## Biaxial strain in the (0001) plane as a handle on the in-plane stress of W4Se5S3 (P3m1)

We look for the biaxial strain in the (0001) plane at which W4Se5S3 (P3m1) has an in-plane stress of 3.7 GPa, within 0.4 GPa, using GFN1-xTB in tblite. Only the settings -2, -1, +1 and +2 % are available for runs.

Our first run is at -1 %. It yields -2.2 GPa. So far the result is too low, and more stretching needs more tensile stress. That points to +1 % as the next setting. It gives 2.1 GPa. A straight line through the last two runs reaches the target at about +1.7 %. The nearest available setting is +2 %, which gives 4.0 GPa. This meets the target of 3.7 GPa within the tolerance, so no further runs are needed. In total the search took three runs.

For reference, here are all the runs in the order they were carried out.

| strain (%) | in-plane stress (GPa) |
|---|---|
| -1 | -2.2 |
| 1 | 2.1 |
| 2 | 4.0 |